### Sc3Al2InN6 (Cm): biaxial strain in the (001) plane required for a given mean nearest-neighbour distance

The question was at which biaxial strain in the (001) plane the mean nearest-neighbour distance of Sc3Al2InN6 (Cm) would be 2.122 Å, with a tolerance of 0.002 Å. It was answered by runs with PBEsol in VASP. Only the settings -1.5, -0.75, 0, +0.75 and +1.5 % were open to calculation.

A first calculation at 0 % yielded 2.139 Å. The result up to this point was too high. Because stretching a crystal usually moves its atoms apart, the setting was changed to -0.75 %. This gave 2.130 Å.

From the last two runs, a linear estimate placed the target at roughly -1.42 %. The nearest setting available was -1.5 %, which gave 2.121 Å. The result lay within the tolerance around the target of 2.122 Å, so no further run was made.